To find the strain along [001] under uniaxial stress at which AlGaInSb3 (Cm) attains a uniaxial stress of 1.624 GPa, within 0.200 GPa, we performed a series of HSE06 calculations with the unnamed code. Since runs are possible only at -3, -1.5, +1.5 and +3 %, the answer is restricted to these values.

We began at +1.5 %, where the calculation yields 0.862 GPa. It is known that more stretching needs more tensile stress. As the current result was too low, this pointed to +3 % as the next setting, and the run there gave 1.761 GPa.

This is close enough to the target of 1.624 GPa to fall within the tolerance, which ended the search. Interpolation between the existing runs indicates that exactly 1.624 GPa corresponds to a setting of about +2.77 %.